Among 11 crystals of space group I-4m2, a crystal with an effective hole mass of 2.30 mₑ (tolerance 0.09 mₑ) is sought. Candidates are calculated one after the other with vdW-DF-C09 using SIESTA 5.4.2.

In the following table, the minimum direct gap known from earlier calculations is shown for each candidate.

| candidate | minimum direct gap (eV) |
|---|---|
| InSi2SbO8 | 0.56 |
| AlIn2AsP2 | 0.91 |
| Zn3TeSe2 | 1.03 |
| Cd3TeSe2 | 0.48 |
| Zn2HgTe3 | 0.43 |
| Mg4CdS5 | 2.74 |
| Mg3TeSe2 | 2.22 |
| VInSi2O8 | 1.20 |
| Si4GeC5 | 1.52 |
| TiSi4C5 | 1.03 |
| NbInSi2O8 | 3.07 |

The choice is guided by earlier results for crystals of space group I-4m2, in which the effective hole mass is mostly larger where the minimum direct gap is larger. The first candidate is Mg4CdS5, and its effective hole mass comes out as 0.74 mₑ. As the value lies below the target, NbInSi2O8 is selected, having a larger minimum direct gap of 3.07 eV. It gives 2.31 mₑ. This crystal is accordingly taken as the one that was looked for, and no further crystals are examined.